Screening point defects in crystals that contain carbon for a target substitution energy

Using r2SCAN in VASP, I calculate the substitution energy of 11 point defects in crystals that contain carbon one at a time until one reaches 6.52 eV within 0.20 eV.

The change in volume per atom of each candidate is known from earlier calculations and is listed below.

```
candidate,crystal structure,defect,change in volume (%)
TiSi4C5,Cm,"P-doped, cell of 30 atoms",-0.7
Nb2WSi3C6,P3m1,"Sn-doped, cell of 48 atoms",4.3
Ca2SiCO6,R32,"Mg-doped, cell of 40 atoms",-3.2
HfNb3C4,R-3m,"Y-doped, cell of 32 atoms",1.4
TaNb2CN2,I4mm,"S-doped, cell of 30 atoms",3.2
HfTi2CN2,P3m1,"Nb-doped, cell of 24 atoms",-0.8
Nb2C,Pnma,"N-doped, cell of 24 atoms",-0.6
Hf2CN,P2/m,"H-doped, cell of 24 atoms",0.0
Si4GeC3,Amm2,"P-doped, cell of 32 atoms",-0.9
Ti3NbAl2C2,P3m1,"Zr-doped, cell of 32 atoms",1.3
Ti3SiC2,P6_3/mmc,"P-doped, cell of 48 atoms",1.9
```

For point defects in crystals that contain carbon, earlier results link a larger change in volume per atom to a higher substitution energy in most cases. I pick candidates with this in mind.

1. For Y-doped HfNb3C4, the first candidate, the substitution energy comes out as 1.58 eV.
2. Since this falls short, the next candidate should have a larger change in volume per atom. I choose Sn-doped Nb2WSi3C6, at 4.3 %, and get 6.45 eV.

With this crystal the search is complete after two runs.